### Search over pressure for a target minimum direct gap of ZnF2 (rutile)

The target is a minimum direct gap of 3.47 eV for ZnF2 (rutile), with a tolerance of 0.01 eV. The setting varied is pressure, and each point is calculated with PBEsol in FLEUR. Only 0, 4, 8 and 16 GPa can be used as settings for the runs.

The search begins at 4 GPa, with a result of 3.49 eV. The result is above the target. A run at 16 GPa shows which way to move, giving 3.59 eV. A straight line through the last two runs reaches the target at about 1.6 GPa. The nearest available setting is 0 GPa, which gives 3.47 eV. This is within the tolerance, so the search ends after three runs.